## Finding the biaxial strain in the (001) plane that gives ZnS (zinc blende) its desired mean nearest-neighbour distance

At which biaxial strain in the (001) plane does the mean nearest-neighbour distance of ZnS (zinc blende) reach 2.370 Å, within 0.002 Å? Calculations with PET-OMat-S in UPET are used to answer this question. Within this study, a crystal can be computed at -1.5, 0, +1.5 and +3 % only.

Starting at +3 % gives a value of 2.380 Å.
It is well established that stretching a crystal usually moves its atoms apart. As the current result was too high, the setting +1.5 % was the sensible next choice, and it returned 2.369 Å.
The value is acceptably close to 2.370 Å, and no further runs are required.
An interpolation between the calculated points places the exact value of 2.370 Å near +1.64 %.